### Finding a crystal of a chosen estimated Vickers hardness among crystals that contain germanium

A search is made among 11 crystals that contain germanium for an estimated Vickers hardness of 7.7 GPa, within 0.1 GPa. One candidate at a time is calculated, with PBE in CP2K 2026.2. Earlier calculations give the following values of bulk modulus for the candidates.

```
candidate	structure	bulk modulus (GPa)
Ge3C	Pmn2_1	88.42
Si3Ge4Sn	P-43m	64.52
SiGe2	C2/m	68.78
Si7Ge	P-43m	84.01
SiGe	R-3m	73.79
Si2GeSn	Fmm2	56.82
Si5Ge6Sn	C2	67.08
SiGe	wurtzite	73.62
Si2Ge	I-4m2	78.86
Si6Ge5Sn	P31m	69.80
Si3Ge	P-4m2	81.43
```

Among crystals that contain germanium, a higher bulk modulus has mostly gone with a higher estimated Vickers hardness in earlier results. The choice is guided by this.

Si6Ge5Sn is calculated first. Its estimated Vickers hardness comes out as 7.9 GPa.

The result is too high, so a crystal with a lower bulk modulus is taken next: SiGe2, with 68.78 GPa. It gives 7.7 GPa.

With this, a crystal matching the target of 7.7 GPa is identified. The search ends here.